### Lattice parameter a of MgTe (wurtzite) as a function of share of Te replaced by Se

The aim is to find the share of Te replaced by Se at which the lattice parameter a of MgTe (wurtzite) reaches 4.206 Å, within 0.020 Å. This is determined with LDA calculations in CP2K 2026.2. Runs are available at 0, 66.7, 83.3 and 100 % and at no intermediate or further settings.

The first calculation is done at 83.3 % and gives 4.255 Å.

The first value exceeds the target. To find which way to go, 100 % is tried next, which gives 4.204 Å. The result is within the tolerance, which ends the search. In total, two runs were needed.